The Fermi velocity of 12 crystals that contain tin is calculated one by one with vdW-DF-cx in SIESTA until one comes within 0.30 ×10⁵ m/s of 3.98 ×10⁵ m/s.

The table below gives the known mean atomic mass of each candidate.

```
candidate	mean atomic mass (u)
AuPdSn2 (P-3m1)	135.2
ZnSnS2 (P4mm)	62.1
InAuSn2 (P-3m1)	137.3
GeSnPb2 (P-4m2)	151.4
TiCo2Sn (Heusler)	71.1
InSnTe2 (P4/mmm)	122.2
LuNi2Sn (Heusler)	102.8
Cu2AgSn (P3m1)	88.4
CdSnS2 (P4mm)	73.8
NbSiSnC (Pmm2)	62.9
HgSnS2 (P4mm)	95.9
GaSnTe2 (P4/mmm)	110.9
```

Among crystals that contain tin, a higher mean atomic mass has mostly gone with a higher Fermi velocity in earlier results, and the search uses this as a guide.

InSnTe2 is calculated first. Its Fermi velocity is 5.94 ×10⁵ m/s.

The result lies above the target. The next candidate therefore has a lower mean atomic mass: LuNi2Sn, at 102.8 u, which gives 3.90 ×10⁵ m/s.

This is the crystal sought, since its result meets the target of 3.98 ×10⁵ m/s.